Among 8 crystals that contain nitrogen, which one has a band gap equal to 2.8 eV, to within 0.1 eV? We answer this by calculating the band gap of candidates in turn, using optB88-vdW in CP2K 2026.2. All geometries were taken from earlier relaxations with rVV10.

The known mean atomic masses of the candidates are these.

| candidate | mean atomic mass (u) |
|---|---|
| H4CSN2 (P2_12_12) | 10 |
| H4CN2O (P2_12_12) | 8 |
| GaInAsN (R3m) | 68 |
| GaB2SbN2 (Cm) | 40 |
| TeH4CN2 (P2_12_12) | 21 |
| H4SeCN2 (P2_12_12) | 15 |
| AlB3N4 (C2/m) | 14 |
| H12C22SN2O2 (P-1) | 9 |

Previous results for crystals that contain nitrogen suggest that a higher mean atomic mass generally accompanies a smaller band gap. The choice of candidate is guided by this. Starting with H4SeCN2, the calculation gives 2.6 eV. That is too low, so we turn to a crystal with a lower mean atomic mass: AlB3N4, whose mean atomic mass is 14 u. It gives 2.8 eV. This is the crystal that meets the target of 2.8 eV, and we stop after two runs.